## Finding the share of S replaced by Se that gives Li2MgSnS4 (Pc) the wanted density

This entry searches for the share of S replaced by Se at which the density of Li2MgSnS4 (Pc) is 3.57 g/cm³, allowing 0.06 g/cm³. PBEsol calculations in GPAW supply the values. The calculations can be set up at 0, 12.5, 50, 75 and 100 %, and at no other settings.

At 12.5 % the result is 2.84 g/cm³.

That is lower than wanted. A second run at 50 %, to find the direction, gives 3.30 g/cm³.

The straight line through the two latest points crosses the target at roughly 72 %. At 75 %, the nearest setting, the value is 3.58 g/cm³.

The result is within the tolerance, so no further runs are needed. The search took three runs in total.